We look for the biaxial strain in the plane normal to [001] that brings the shortest interatomic distance of CdGa2Se4 (I-4) to 2.414 Å (tolerance 0.001 Å), calculating with PBEsol in the unnamed plane-wave code. Only the settings -3, -1.5, -0.75 and 0 % are available for runs.

We start at 0 % and obtain 2.422 Å.

So far the result is too high. It is known that stretching a crystal usually moves its atoms apart, so -1.5 % is the next setting to try. It gives 2.418 Å.

A straight line through the two latest runs hits the target near -3.00 %, so the next run is at -3 %. It gives 2.414 Å.

The result lies within the tolerance, and the search ends after three runs.

Below is the full list of runs described above, in chronological order.

\begin{tabular}{lr}
\hline
strain (\%) & shortest distance (Å) \\
\hline
0 & 2.422 \\
-1.5 & 2.418 \\
-3 & 2.414 \\
\hline
\end{tabular}